# Search over pressure for a prescribed change in volume per atom of CuPt3 (Pmmm)

The question addressed here is which pressure gives CuPt3 (Pmmm) a change in volume per atom of -4.0 %, with a tolerance of 0.1 %. The answer is obtained from PBE calculations in VASP 6.6.1. The set of admissible settings is restricted to 2.5, 5, 7.5 and 10 GPa.

At 2.5 GPa, the starting point, the calculation returns -1.1 %. With the first run placed at the limit of the range and its value above the target, the choice of direction is fixed. The workflow proceeds to 5 GPa, for which the result is -2.1 %.

From the last two points, a linear estimate puts the target at roughly 9.8 GPa. Using 10 GPa, the nearest available setting, the calculation gives -4.0 %. This is sufficiently close to -4.0 %, and the search concludes at this point.